To find which of 10 crystals of space group I4/mcm has a maximum instantaneous d-shell moment of 1.455 μB within 0.040 μB, calculations with PBEsol+DMFT in w2dynamics 1.1.5 on the bands of Quantum ESPRESSO 7.5 were carried out candidate by candidate. Relaxation of the crystal structures had been carried out with r2SCAN before these calculations. DMFT describes the paramagnet at 600 K.

The maximum lasting d-shell moment of each candidate, as known from earlier calculations, is listed in the following table.

| candidate | max. lasting moment of a d shell (μB) |
|---|---|
| Ta2Co | 0.1 |
| VMo4Si2Ge | 0.2 |
| Ti2Ni | 0.2 |
| FePb2 | 2.4 |
| Mn2Al | 0.7 |
| Al5Ni | 0.0 |
| Hf2Ni | 0.0 |
| Zr2Ni | 0.0 |
| CoPb2 | 0.5 |
| CoGe2 | 0.1 |

Among crystals of space group I4/mcm, a larger maximum lasting d-shell moment has been found in earlier results to go mostly with a larger maximum instantaneous d-shell moment, and the choice of candidates was guided accordingly.

The calculation for Hf2Ni, taken first, gave 1.043 μB.

Too low a result led to the choice of a crystal with a larger maximum lasting d-shell moment, namely CoPb2 (0.5 μB), which yielded 1.479 μB.

The search was accordingly concluded, this crystal being the one that was looked for.